Identifying a crystal among crystals that contain gallium with a required band gap

This brief records a search among 14 crystals that contain gallium for a band gap of 1.504 eV (tolerance 0.100 eV). Each candidate is calculated in turn with VASP 6.6.1 at the PBE+rVV10L level.

The table below gives the known mean atomic mass for every candidate.

| candidate | mean atomic mass (u) |
|---|---|
| GaPt3 (Cu3Au type) | 163.7 |
| GaGe2SbTe5 (P3m1) | 108.3 |
| GaAlAs2 (R3m) | 61.6 |
| LiGaO2 (P4/mmm) | 27.2 |
| LaGa2 (P6/mmm) | 92.8 |
| Nb3Ga (Pm-3n) | 87.1 |
| Al2Ga3As5 (R3m) | 63.8 |
| GaAlN2 (R3m) | 31.2 |
| Sc3GaGe (Pm-3m) | 55.4 |
| GaAlN2 (P3m1) | 31.2 |
| Ba2TaGaO6 (P4/mmm) | 62.1 |
| GaAlP2 (R3m) | 39.7 |
| YGaInN3 (P3m1) | 52.6 |
| GaN (zinc blende) | 41.9 |

For crystals that contain gallium, previous results indicate that the band gap is mostly smaller where the mean atomic mass is higher. The choice of candidates is guided accordingly.

The search starts with GaAlAs2, and the result is 0.712 eV. The value lies below the target. Moving to a lower mean atomic mass, the next choice is GaAlN2 (R3m) (mean atomic mass: 31.2 u), with the result 2.533 eV. A linear estimate places the target at a mean atomic mass of about 48.4 u. The closest remaining choice, YGaInN3 with 52.6 u, returns 1.036 eV. On a linear estimate from the last two results, a mean atomic mass of roughly 45.9 u is required. The nearest remaining candidate is GaN, at 41.9 u, which yields 1.563 eV. With this result inside the tolerance, the crystal is identified and the search stops.